## Locating a target minimum direct gap for SrTiO3 (P6_3/mmc) by varying the biaxial strain in the (0001) plane

For SrTiO3 (P6_3/mmc), the aim is a minimum direct gap of 1.62 eV, within 0.01 eV, and the quantity to be varied is the biaxial strain in the (0001) plane. The calculations were carried out at the PBE level in CP2K. Calculations are, however, available only at 0, +1.2, +2.4 and +3.6 %, so the answer must be drawn from these settings alone.

The first run, at +1.2 %, gives 1.69 eV.

To learn how the value responds, a second calculation is carried out at +2.4 %, the first having come out too high. It yields 1.62 eV. This agrees with the target of 1.62 eV to within the tolerance, and the search ends after two runs.